# Search over strain along [100] under uniaxial stress for a target mean nearest-neighbour distance in HfTi3 (Imm2)

To find the strain along [100] under uniaxial stress at which the mean nearest-neighbour distance of HfTi3 (Imm2) comes to 2.891 Å within 0.001 Å, we ran PBEsol calculations in the unnamed plane-wave code. Calculations could be set up at -2.4, -1.2, 0, +1.2 and +2.4 % and at no other settings.

At +2.4 %, the first calculation gave 2.875 Å. After the first run at the end of the range gave too low a value, the only settings left were on one side of it. We ran 0 % next. The result was 2.886 Å. Drawing a straight line through the last two results put the target near -1.1 %. The closest setting we could use was -1.2 %. It gave 2.891 Å. This was within the tolerance, so the search ended after three runs.